This section records a search among 11 crystals of space group P3m1 that contain sulfur for one with a maximum atomic spin moment of 1.25 μB, within 0.03 μB. Each candidate was calculated in turn with PBE+D3(BJ) in VASP.

Earlier calculations give the density of states near the Fermi level of all candidates, as listed below.

```
candidate	DOS within 0.2 eV of the Fermi level (states/eV per atom)
Zr2VSe3S3	0.26
HfNbVS6	0.38
VSnSe3S	0.34
TaVSe2S2	0.61
V2TeS3	0.60
VReTeS3	0.72
CoSO	0.98
VWTeS3	0.42
TiVTe2S2	0.57
ReMoSe2S2	0.48
HfTaVS6	0.35
```

I relied on a trend seen in earlier results for crystals of space group P3m1 that contain sulfur: where the density of states near the Fermi level is higher, the maximum atomic spin moment mostly falls.

I started with CoSO, which gives 0.15 μB. Too low, so I looked for a lower density of states near the Fermi level and took VSnSe3S (0.34 states/eV per atom). The result is 1.24 μB. This crystal meets the target of 1.25 μB, and I ended the search here.